Which of 15 crystals of space group Pm-3m has a linear thermal expansion coefficient at 300 K of 16.0 ×10⁻⁶/K, within 0.5 ×10⁻⁶/K? Calculations with PBEsol in VASP answer this, one candidate at a time.

Earlier calculations provide the shear modulus for every candidate, as collected below.

```
candidate,shear modulus (GPa)
Sc3SnB,73.0
Ti3PbB,82.7
LaPb3Te4,10.8
SrCa3Te4,24.1
Zr3TaC4,190.7
TaO,181.1
Ag4Br3Cl,9.9
Y3PbS4,43.0
Ba3SrS4,27.5
CaB6,84.2
Sr3CaF8,35.6
Ca3BiN,50.6
La4Se3S,37.6
Sc4AsP3,63.8
CdNi3C,71.6
```

Earlier results for crystals of space group Pm-3m show that those with a higher shear modulus mostly have a smaller linear thermal expansion coefficient at 300 K. This guides the choice among the candidates.

We begin with Sc4AsP3, for which the calculation gives 9.7 ×10⁻⁶/K. Since the result falls short of the target, we turn to a lower shear modulus and take LaPb3Te4, with 10.8 GPa, which gives 16.5 ×10⁻⁶/K. That agrees with 16.0 ×10⁻⁶/K within the tolerance, so this crystal is the one we were looking for.